Among 11 films with (001) faces, the aim is to find a crystal with a surface energy of 0.94 J/m², within 0.07 J/m². Each candidate is calculated in turn, using rigid-ion Morse in LAMMPS. For each candidate, the mean nearest-neighbour distance is known from previous calculations. The values are as follows.

\begin{tabular}{lrrr}
\hline
candidate & crystal structure & film & mean nearest-neighbour distance (Å) \\
\hline
Ba2ZnO3(001) & C2/c & 12.4 Å & 2.190 \\
MgSiO3(001) & C2/m & 16.5 Å & 1.680 \\
MgZnO2(001) & I4\_1/amd & 6.4 Å & 2.085 \\
SnO2(001) & rutile & 4.9 Å & 1.940 \\
Ba2SnO4(001) & I4/mmm & 13.2 Å & 2.269 \\
ZnSnO3(001) & C2/m & 17.7 Å & 1.959 \\
Al2O3(001) & C2/m & 21.7 Å & 1.728 \\
ZrGeO4(001) & I4\_1/a & 10.7 Å & 1.822 \\
Sr2TiO4(001) & I4/mmm & 12.5 Å & 2.151 \\
MgTi2O5(001) & Cmcm & 4.9 Å & 1.817 \\
ZrO2(001) & Pnma & 14.5 Å & 2.041 \\
\hline
\end{tabular}

The choice is guided by earlier results for films with (001) faces, where the surface energy is mostly lower when the mean nearest-neighbour distance is larger. Starting the search, SnO2(001) is calculated first and gives 2.68 J/m². Since the result lies above the target, a crystal with a larger mean nearest-neighbour distance is taken next: Ba2SnO4(001), at 2.269 Å, which gives 0.62 J/m². A linear estimate based on the last two results points to a mean nearest-neighbour distance of about 2.218 Å, so Ba2ZnO3(001), whose mean nearest-neighbour distance of 2.190 Å is nearest among those left, is calculated next. It gives 0.91 J/m². The result matches the target of 0.94 J/m² within the tolerance, so the search stops with this crystal.